Out of 10 crystals of three elements, which one comes to a minimum direct gap of 1.29 eV, within 0.10 eV? We check the candidates one after another with PBEsol+D3 in SIESTA 5.4.2. Previous calculations provide a starting point: the volume per atom of each candidate, shown here.

```
candidate  structure  volume per atom (Å³)
Zn5Te4Se         I-4                 26.82
Al2Ga3P5         R3m                 20.27
Li4NF         I4_1/a                  9.55
LaAuO2          R-3m                 18.87
ZnSnP2         I-42d                 22.09
AlGaO3           R-3                  9.13
Al2GaAs3        P3m1                 22.78
Mg2Zn3O5         R3m                 11.77
MgAl2O4       spinel                  9.53
MgZnO2            Cm                 11.79
```

Earlier results for crystals of three elements offer a useful guide: those with a larger volume per atom mostly have a smaller minimum direct gap.

The first candidate is LaAuO2, with a minimum direct gap of 2.68 eV.

The result is above the target, so we turn to a crystal with a larger volume per atom, namely Zn5Te4Se (26.82 Å³), which gives 1.36 eV.

With this result, the search is over: this is the crystal we wanted, found after two runs.